Calculations with PBEsol in VASP 6.6.1 were used to find the pressure at which ZrCo2Si2 (I4/mmm) attains a minimum optical phonon frequency of 200.12 cm⁻¹, within 2.00 cm⁻¹. No settings other than 0, 5, 10, 15 and 20 GPa can be used in the calculations.

The search was begun at 0 GPa, where 174.25 cm⁻¹ was obtained.

Since the first run, at the outermost setting, gave too low a value, only one direction was left open. Accordingly, 5 GPa was examined next, and 183.92 cm⁻¹ was obtained.

A linear estimate from the last two runs places the target near 13.4 GPa. The run was made at 15 GPa, the closest setting available, and gave 200.61 cm⁻¹.

This result is within the tolerance, so the search was concluded.